For Sc3Ga2N5 (C2/m) I wanted the biaxial strain in the (100) plane at which the density reaches 5.74 g/cm³, within 0.01 g/cm³. I searched for it with PET-OMAD-S+D3(BJ) calculations in UPET. Runs can be done at -2.25, -1.5, -0.75 and 0 % and at no other setting.

The search began at 0 %, with a result of 5.57 g/cm³. At this point the result was too low. It is known that stretching a crystal usually lowers its density, and that told me which side to search on. The next setting was -0.75 %, with a result of 5.63 g/cm³. Following a straight line through the last two runs leads to about -2.13 %. The nearest available setting, -2.25 %, gave 5.74 g/cm³. Since this lies within the tolerance, no further runs were needed. The search took three runs in total.